Screening crystals of three elements by effective electron mass

The goal here is to find, among 11 crystals of three elements, a crystal with an effective electron mass of 0.29 mₑ, within 0.01 mₑ. Each candidate is calculated separately with WC in ABINIT. Before these calculations, the structures had been relaxed with another method, PBEsol.

Earlier calculations give the minimum direct gap for every candidate, as shown in the following table.

| candidate | structure | minimum direct gap (eV) |
|---|---|---|
| AlInO3 | R3m | 2.398 |
| CsSrI3 | Cm | 3.965 |
| LuYO3 | P3m1 | 4.309 |
| CsPbBr3 | cubic perovskite | 1.435 |
| Mg3SbH3 | Pm-3m | 1.608 |
| ZnCdSe2 | P-4m2 | 0.682 |
| K2MgH4 | I4/mmm | 3.771 |
| Al4AsP3 | P3m1 | 1.934 |
| Mg3PH3 | Pm-3m | 2.512 |
| Zr2SN2 | P-3m1 | 1.581 |
| Mg3AsH3 | Pm-3m | 2.204 |

For crystals of three elements, a larger minimum direct gap has mostly gone together with a larger effective electron mass in earlier results, and this helps us decide which candidate to try.

We begin with K2MgH4. Its effective electron mass comes out as 0.45 mₑ.

Too high. The next choice is Mg3PH3, with a smaller minimum direct gap of 2.512 eV, and it yields 0.28 mₑ.

That is close enough to 0.29 mₑ, and the search among the crystals is complete.